The Debye temperature across crystals of space group Cm that contain phosphorus and the search for a desired value

The question is which of 11 crystals of space group Cm that contain phosphorus has a Debye temperature of 837 K, to within 10 K. The Debye temperature is calculated for one candidate at a time with UPET 0.3.1 at the PET-OMAD-S level.

The table below gives the mean atomic mass of each candidate, which is known in advance.

| candidate | mean atomic mass (u) |
|---|---|
| Ga5AsP4 | 54.74 |
| B3SbAsP | 43.35 |
| B4AsP3 | 26.39 |
| Al4GaIn3As2P6 | 53.61 |
| TaNbP2 | 83.95 |
| GaIn4Sb3AsP | 100.02 |
| GaIn4BP6 | 60.47 |
| Al5AsP4 | 33.37 |
| AlGaIn2As3P | 72.76 |
| Ga4In2As3P3 | 68.85 |
| In5AsP4 | 77.29 |

Which candidate to try is decided with reference to crystals of space group Cm that contain phosphorus, for which earlier work shows that a higher mean atomic mass is mostly accompanied by a lower Debye temperature. The calculation for GaIn4Sb3AsP, the first candidate, yields 213 K. As the result falls short of the target, the next candidate should have a lower mean atomic mass. B4AsP3, with 26.39 u, yields 843 K. The target of 837 K is matched to within the tolerance, and the search among the crystals stops here.